### The maximum zone-centre phonon frequency without LO shift of crystals of four elements compared with a target value

Which of 14 crystals of four elements has a maximum zone-centre phonon frequency without LO shift of 408 cm⁻¹, within 20 cm⁻¹? The maximum zone-centre phonon frequency without LO shift is calculated for one candidate at a time, with SevenNet-l3i5 in SevenNet 0.13.0. The mean nearest-neighbour distance of each candidate, known from earlier calculations, is listed in the following table.

| candidate | structure | mean nearest-neighbour distance (Å) |
|---|---|---|
| AlIn4As4N | Cm | 2.4277 |
| ZnCuSn2O4 | P4mm | 2.0752 |
| Al4CoNiAg2 | I4mm | 2.5674 |
| HfCo5NiGe6 | Cmm2 | 2.4383 |
| Tl2Cd2CuO6 | I4/mmm | 2.0870 |
| Zn2GeSnO6 | R3 | 1.9675 |
| K2NbSbO6 | Amm2 | 2.1472 |
| Ba3ZrSn2O9 | P-3m1 | 2.2676 |
| HfSi2SnO8 | I-4m2 | 1.7224 |
| TiAlCuPt | P4mm | 2.6499 |
| ZrHfNb2O8 | P422 | 2.0395 |
| HfSiSn2O8 | P2/m | 1.9613 |
| Ga2InAsP2 | Cm | 2.4318 |
| CoWMoB2 | Cmmm | 2.1145 |

In the earlier results for crystals of four elements, the maximum zone-centre phonon frequency without LO shift was mostly lower for crystals whose mean nearest-neighbour distance is larger. This trend guided the order in which candidates were examined.

The search begins with Zn2GeSnO6, which gives 658 cm⁻¹. The last value lies above the target. Moving to a larger mean nearest-neighbour distance, Ba3ZrSn2O9 (2.2676 Å) is calculated, and 742 cm⁻¹ is obtained. Against expectation, Ba3ZrSn2O9 gives a value further from the target. The mean nearest-neighbour distance thus does not account for everything, and further candidates are calculated. With the result too high, TiAlCuPt is taken next, as its mean nearest-neighbour distance of 2.6499 Å is larger. It gives 277 cm⁻¹. A straight line through the last two results puts the target at a mean nearest-neighbour distance of about 2.5422 Å. Of the remaining candidates, Al4CoNiAg2 comes closest with 2.5674 Å, and it gives 300 cm⁻¹. Since the value is too low, a candidate with a smaller mean nearest-neighbour distance is chosen. HfCo5NiGe6 (2.4383 Å) gives 325 cm⁻¹. With the result too low, AlIn4As4N is taken next, as its mean nearest-neighbour distance of 2.4277 Å is smaller. It gives 413 cm⁻¹. The target of 408 cm⁻¹ is matched within the tolerance by this crystal, and the search was closed after six runs.